To find the biaxial strain in the (001) plane that gives TiSiO4 (Pnc2) a volume per atom of 8.80 Å³ (within 0.02 Å³), I ran a series of SevenNet-l3i5 calculations in SevenNet 0.13.0. Runs can be set up at -3, -2, -1 and 0 %, but not at any setting other than these.

I started at 0 %, which gives 9.09 Å³. Here it helps to recall that stretching a crystal usually gives it more volume. The value is currently too high, so the next run uses -2 % and gives 8.89 Å³.

Fitting a straight line to the last two runs gives roughly -2.9 %. Taking the nearest available setting, -3 %, the result is 8.79 Å³. This result is close enough to 8.80 Å³, and the search ends after three runs.